At which strain along [100] under uniaxial stress does the volume per atom of MnZnCd2Te4 (Cm) reach 31.737 Å³, to within 0.010 Å³? Calculations with SevenNet-0+D3(BJ) in SevenNet are used to find out. The choice of settings is limited to 0, +1, +2 and +3 %, and no further values can be calculated.

Starting at +1 %, we obtain 31.819 Å³.

The value so far is too high. Since stretching a crystal usually gives it more volume, the next setting to try is 0 %, which gives 31.738 Å³. That is close enough to the target to count, and the search ends here.